Picking out one of the crystals that contain aluminium with a given formation energy

Which of these 11 crystals that contain aluminium has a formation energy of -1.1720 eV/atom, give or take 0.0600 eV/atom? We go through them one by one, computing the formation energy with PBEsol in Quantum ESPRESSO.

Each candidate's mean nearest-neighbour distance is already known from earlier calculations, and the table below lists them:

```
candidate    structure  mean nearest-neighbour distance (Å)
Al12W             Im-3                                2.715
Al5SbAs4           R3m                                2.475
Ti2TaAl3          Pmmm                                2.788
Al4Sb3As         P-4m2                                2.599
Al3Ni2            R-3m                                2.476
La2ScAlSe6       Fm-3m                                2.643
ScAlGaInSe6         R3                                2.571
AlGa2Cu3O6        C2/m                                1.876
Ti3TaAl2N2        P3m1                                2.259
Al6CoNi3          P3m1                                2.410
La2ScAlO6           Cm                                2.021
```

Among earlier results for crystals that contain aluminium, those with a larger mean nearest-neighbour distance mostly have a higher formation energy, so that is what guides the choice here.

Our first pick is Ti2TaAl3. It comes out at -0.3615 eV/atom. We're above the target, so we pick ScAlGaInSe6, whose mean nearest-neighbour distance of 2.571 Å is smaller. That gives -0.8146 eV/atom. The linear estimate from the last two results is a mean nearest-neighbour distance of about 2.400 Å. Of those left, Al6CoNi3 is nearest, with 2.410 Å, and it comes out at -0.5656 eV/atom. For Al6CoNi3 the rule of thumb fails, and the result drifts away from the target. So the mean nearest-neighbour distance isn't everything, and we carry on. We're above the target, so we pick Ti3TaAl2N2, whose mean nearest-neighbour distance of 2.259 Å is smaller. That gives -1.1886 eV/atom. That matches the target of -1.1720 eV/atom, so this is the crystal the search was after.